Matching a target effective hole mass among crystals of space group P3m1

The question was which of 14 crystals of space group P3m1 had an effective hole mass of 0.31 mₑ, within 0.03 mₑ. The effective hole mass was calculated for one candidate at a time with PBEsol in FLEUR MaX-R8.1.

Values of minimum direct gap from earlier calculations were available for all candidates and are given below.

```
candidate  minimum direct gap (eV)
Si7SnC8                      2.481
ZrSi3C4                      0.498
ScGaInN3                     1.762
SrAlGeH                      1.312
ZnBeCdSe3                    1.070
ZnSiN2                       0.758
LuYO3                        4.289
Mg2HgSeS2                    0.636
Al3AsP2                      2.347
GaInN2                       0.306
AlGa2N3                      2.299
InBN2                        0.798
ZnPbTeSe                     0.965
ScGaO3                       2.729
```

For crystals of space group P3m1, earlier results indicated that the effective hole mass was mostly larger where the minimum direct gap was larger. This rule guided the search. The calculation for Si7SnC8, the starting candidate, gave 0.62 mₑ. A candidate with a smaller minimum direct gap was needed because the result was too high. ZnBeCdSe3, with 1.070 eV, gave 0.30 mₑ. The crystal therefore met the requirement, and the search stopped here.